### Screening films that contain nitrogen for a target work function

Among 10 films that contain nitrogen, we searched for one with a work function of 3.729 eV, within 0.060 eV, calculating one candidate at a time with VASP at the PBE level. Earlier calculations provide the mean nearest-neighbour distance for every candidate, as summarized below.

```
candidate	crystal structure	film	mean nearest-neighbour distance (Å)
Sc5InN6(100)	C2/m	4.8 Å	2.22
ZrHfWN3(010)	Imm2	6.7 Å	2.17
GdN(001)	–	10 Å, Gd at the surface	2.36
TaMoN(100)	P4/nmm	4.6 Å	2.06
GdInN2(11-20)	R-3m	7.0 Å	2.23
Nb2CN(11-20)	P3m1	9.9 Å	2.02
ZrHfN2(110)	P4/mmm	9.1 Å	2.22
TaN(10-10)	P-62m	15.1 Å	2.05
La2Y3Sc5N10(100)	–	8 Å, La at the surface	2.22
NbVN2(11-20)	P-6m2	4.3 Å	2.01
```

Since earlier results for films that contain nitrogen show that a larger mean nearest-neighbour distance mostly goes with a smaller work function, the candidates are chosen with this in mind. For the first candidate, ZrHfN2(110), the calculation gives 2.167 eV. As the result is too low, NbVN2(11-20) was taken next because of its smaller mean nearest-neighbour distance, 2.01 Å, and it gives 3.756 eV. With this result, the search has found the crystal it was looking for, after two runs.